In this example we had 11 crystals of space group Cmmm and wanted to find one with a maximum zone-centre phonon frequency without LO shift of 590.3 cm⁻¹, within 20.0 cm⁻¹. We calculated the maximum zone-centre phonon frequency without LO shift with SevenNet-l3i5 in SevenNet, one candidate at a time.

We began by looking up the mean nearest-neighbour distance of each candidate, which earlier calculations had already provided. These values are collected here.

```
candidate   mean nearest-neighbour distance (Å)
Sr3Zr2HfO9                               2.2426
Ba2SrNb3O9                               2.2322
AgMo3                                    2.7136
HfTa3O8                                  2.1701
Al2Mo                                    2.6429
ZnCdH4                                   1.8572
TiMo3                                    2.7150
Lu2YAl3O9                                1.9832
Y3TaO7                                   2.1108
Sc5InN6                                  2.2511
LuNbO4                                   2.0399
```

Among crystals of space group Cmmm, a larger mean nearest-neighbour distance had mostly gone together with a lower maximum zone-centre phonon frequency without LO shift in earlier results. This pattern helped us decide which candidate to try. The search started with Y3TaO7. The calculation gave 725.4 cm⁻¹. Too high. We moved to a crystal with a larger mean nearest-neighbour distance and chose Sr3Zr2HfO9, at 2.2426 Å. Its result was 795.4 cm⁻¹. Here the rule of thumb failed: the result for Sr3Zr2HfO9 was further from the target than before. Other things besides the mean nearest-neighbour distance played a part, so we went on. We were above the target. Following the rule of thumb, we tried Sc5InN6, whose mean nearest-neighbour distance of 2.2511 Å is larger. The result was 592.3 cm⁻¹. Its result fell within the tolerance of the target, and we ended the search after three runs.